We ask at which biaxial strain in the (100) plane the volume per atom of WMo3Se3S5 (Cm) reaches 18.72 Å³, within 0.04 Å³, and answer with PBE+D3(BJ) calculations in the unnamed code. We treat the settings as a discrete list: 0, +0.8, +1.6 and +2.4 %. A run at any value outside this list is not possible.

A first calculation at +0.8 % gives 18.46 Å³.

The last value is too low, and stretching a crystal usually gives it more volume. So we step to +1.6 %, where the calculation returns 18.70 Å³.

That value lies close enough to the target, 18.72 Å³, and we stop after two runs.